The aim here is a mean nearest-neighbour distance of 2.081 Å for HfTi4N5 (R-3m), accurate to 0.002 Å, and the setting to vary is the biaxial strain in the (0001) plane. All runs use GFN1-xTB in tblite 0.8.0. The calculations are limited to a fixed set of settings, namely -2, -1, 0, +1 and +2 %, and no values in between are available.

Starting at 0 %, we find 2.097 Å. The value so far is too high. Since stretching a crystal usually moves its atoms apart, the next setting should lie on the side this indicates, and so we take -1 %, which gives 2.089 Å. The straight line through the two most recent results crosses the target close to -2.0 %. So we run at -2 %, the nearest setting, and get 2.081 Å. With this the target of 2.081 Å is reached within the tolerance, and the search ends after three runs.